Which pressure gives the target density for BaMgSe2 (R-3m)

To find out which pressure brought the density of BaMgSe2 (R-3m) to 5.010 g/cm³ (within 0.030 g/cm³), I did a series of calculations in CP2K with PBE+D4. Only the settings 0, 2, 4 and 6 GPa were available for runs, so I could not check anything in between.

The first run, at 0 GPa, gave 4.838 g/cm³.
With the result too low, I used the fact that pressure raises the density to pick the side of the next step. 2 GPa gave 5.026 g/cm³.
That was within the tolerance of the target, so the search stopped there.
If one interpolates between the runs, 5.010 g/cm³ exactly would fall at about 1.83 GPa.